The target is a maximum zone-centre phonon frequency without LO shift of 556.35 cm⁻¹ within 10.00 cm⁻¹. Candidates are 10 crystals that contain lithium, calculated successively with PET-OMat-S in UPET. Each candidate's mean nearest-neighbour distance, taken from earlier calculations, is listed in the table.

| candidate | mean nearest-neighbour distance (Å) |
|---|---|
| LiSnBO4 (I-4) | 1.631 |
| LiAg2 (P-3m1) | 2.766 |
| Li2CrF6 (P4_2/mnm) | 1.898 |
| LiY3Hg2Pd2 (R-3m) | 2.876 |
| Li2AgSb (Cmcm) | 2.785 |
| Li2InSb (P4/mmm) | 2.981 |
| Li2MnN2 (P-3m1) | 1.958 |
| LiCd2Ru (Heusler) | 2.813 |
| Li2NiO2 (Immm) | 1.944 |
| KLiZrN2 (P-4m2) | 2.263 |

For crystals that contain lithium, earlier results link a larger mean nearest-neighbour distance mostly to a lower maximum zone-centre phonon frequency without LO shift. This guides the selection.

1. We start with LiY3Hg2Pd2, whose maximum zone-centre phonon frequency without LO shift comes out as 334.11 cm⁻¹.
2. The value is too low. KLiZrN2, with a smaller mean nearest-neighbour distance (2.263 Å), gives 574.88 cm⁻¹.
3. To lower the result, the next candidate has a larger mean nearest-neighbour distance: LiAg2 at 2.766 Å, yielding 358.72 cm⁻¹.

No untried candidate has a mean nearest-neighbour distance between 2.263 Å and 2.766 Å, the interval implied by the results so far and by the rule guiding the search. The search therefore ends without a match. The closest result is 574.88 cm⁻¹, for KLiZrN2.